At which strain along [0001] under uniaxial stress does the mean nearest-neighbour distance of Cd3Te2Se (P3m1) reach 2.7374 Å, within 0.0007 Å? Calculations with PET-MAD-S 1.6 in UPET answer this. Runs could be performed at -3.6, -2.4, -1.2 and 0 % and at no other settings.

The first run, at 0 %, gives 2.7476 Å. Here the value was too high, and stretching a crystal usually moves its atoms apart. The next setting chosen on that basis was -1.2 %, giving 2.7433 Å.

The last two runs, joined by a straight line, point to about -2.8 %. The closest available setting, -2.4 %, gives 2.7395 Å. By a linear estimate from the last two runs, the target lies at about -3.1 %. At -3.6 %, the nearest setting available, the value is 2.7360 Å. The search therefore ends without a match. Its closest result is 2.7360 Å, obtained with -3.6 %. The target of 2.7374 Å lies between the results for -3.6 % and -2.4 %, and a straight line through them would reach it at roughly -3.1 %.